Target: bulk modulus of 261.38 GPa, within 9.00 GPa, among 9 crystals with the hcp structure. Method PET-MAD-S 1.6, program UPET, one candidate per run.

From earlier calculations, the mean nearest-neighbour distance is available for every candidate. These values are tabulated below.

```
candidate  mean nearest-neighbour distance (Å)
Li                                      3.0908
Pb                                      3.5059
Mg                                      3.1749
Hf                                      3.1405
Ir                                      2.7252
Zr                                      3.1984
Ti                                      2.8892
Ru                                      2.6449
Pd                                      2.7538
```

Among crystals with the hcp structure, earlier results indicate that a larger mean nearest-neighbour distance mostly goes with a lower bulk modulus. The choice of candidates was guided by this.

The first candidate is Li. Its bulk modulus comes out as 13.37 GPa.

The value falls short of the target. A smaller mean nearest-neighbour distance is chosen, that of Ru (2.6449 Å), giving 263.06 GPa.

This result meets the target of 261.38 GPa, so the crystal sought has been found, after two runs.